**Candidates from crystals of space group I4mm for a required density**

Candidates: 14 crystals of space group I4mm. Wanted: a density of 8.539 g/cm³, allowing 0.300 g/cm³. Each is calculated in turn with PBE in VASP.

Before starting, the mean atomic mass of each crystal is available, as follows.

| candidate | mean atomic mass (u) |
|---|---|
| TaSiGe | 94 |
| SrPd2AsP | 81 |
| FeNiPt | 103 |
| AlNiCu | 50 |
| ZrNbCrN3 | 46 |
| Zr2HfSnPb4O12 | 75 |
| WSiO5 | 42 |
| TaW4Si9Ge | 83 |
| CaTiCuO4 | 31 |
| HfTaNbC3 | 81 |
| AlRhRu | 77 |
| SrLaGaO4 | 51 |
| YScAlN3 | 34 |
| ZrHf3Si4S4 | 72 |

Past results for crystals of space group I4mm: where the mean atomic mass is higher, the density is mostly higher too. Choosing candidates on that basis.

Began with AlRhRu and got 9.266 g/cm³. Result above target. Next candidate ZrHf3Si4S4, whose mean atomic mass of 72 u is lower. It gives 7.136 g/cm³. A straight line through the last two results puts the target at a mean atomic mass of about 75 u. Nearest of those left is Zr2HfSnPb4O12, at 75 u, and it gives 8.502 g/cm³. This is the crystal sought (target 8.539 g/cm³). Search stopped after three runs.